The task was to identify which of 10 point defects in crystals that contain mercury has a defect formation energy of 2.08 eV within 0.20 eV. The defect formation energy was computed successively for individual candidates with PBEsol in the unnamed code.

Earlier calculations provide the maximum shift of a host atom for all candidates, as summarised below.

| candidate | crystal structure | defect | max. shift of a host atom (Å) |
|---|---|---|---|
| MgHgTeSe | R3m | F interstitial, cell of 29 atoms | 0.518 |
| Zn3Hg2S5 | R3m | Hg-on-Zn antisite (site 3 of 3), cell of 30 atoms | 0.176 |
| Mg4Hg2Te3Se3 | P3m1 | Mg-on-Hg antisite (next to 4 Te), cell of 48 atoms | 0.041 |
| Cd5HgS6 | P3m1 | S vacancy (site 2 of 6), cell of 35 atoms | 0.684 |
| Y3Hf3CoHg2 | Amm2 | Co-on-Hg antisite, cell of 27 atoms | 0.317 |
| Cd5HgSeS5 | P31m | H interstitial, cell of 37 atoms | 0.501 |
| HgSe | I-4m2 | H interstitial, −0.75% biaxial strain in the (001) plane, cell of 33 atoms | 0.698 |
| Zn3HgS4 | P-4m2 | S-on-Hg antisite, +1.2% biaxial strain in the (001) plane, cell of 32 atoms | 0.532 |
| Cd4HgTe4Se | Imm2 | Hg-on-Cd antisite (next to 4 Te), cell of 30 atoms | 0.018 |
| In2HgTe4 | I-4 | In vacancy (site 1 of 2), cell of 34 atoms | 0.931 |

Among point defects in crystals that contain mercury, a larger maximum shift of a host atom has mostly been found together with a higher defect formation energy in earlier results, and the selection of candidates was guided accordingly.

We began with the H interstitial in Cd5HgSeS5, for which the defect formation energy is 1.15 eV. To raise the result, we selected a crystal with a larger maximum shift of a host atom: the S vacancy in Cd5HgS6, at 0.684 Å. Its calculation yields 2.76 eV. Fitting a straight line to the last two points, the target corresponds to a maximum shift of a host atom near 0.607 Å. The S-on-Hg antisite in Zn3HgS4, at 0.532 Å, is the nearest candidate left and yields 2.17 eV. As this value matches the target within the tolerance, the search ends with this crystal, after three runs in total.